**Finding the biaxial strain in the (0001) plane at which CrMoSe2S2 (P3m1) reaches a given in-plane stress**

CrMoSe2S2 (P3m1): which biaxial strain in the (0001) plane gives an in-plane stress of 5.013 GPa, to within 0.500 GPa? Calculations with rev-vdW-DF2 in VASP should answer this. We are restricted to -2.4, -1.2, +1.2 and +2.4 %. Any other setting cannot be run.

Began at −2.4 % and got −5.915 GPa. As the value is too low and more stretching needs more tensile stress, the search moves to +1.2 %. This gives 2.396 GPa.

Drawing a straight line through the last two points puts the target near +2.3 %. The closest setting on offer is +2.4 %. Result: 4.777 GPa. That meets the target of 5.013 GPa within tolerance. No further runs needed.